Matching a wanted mean nearest-neighbour distance for ZnCu2GeSe4 (I-42m) by adjusting the pressure

Find the pressure for which the mean nearest-neighbour distance of ZnCu2GeSe4 (I-42m) is 2.374 Å, to within 0.001 Å. The mean nearest-neighbour distance comes from PET-OMAD-S calculations in UPET. The available settings are 0, 0.5, 1 and 2 GPa. There are no runs at any other setting.

The first calculation, at 0 GPa, yields 2.385 Å.

Current value: too high. The physics says that pressure usually brings the atoms closer together, so the next setting is 0.5 GPa, and it yields 2.380 Å.

A linear estimate from the last two runs gives about 1.10 GPa. The closest available setting is 1 GPa, and it gives 2.374 Å.

That is within the tolerance, so the search stops here.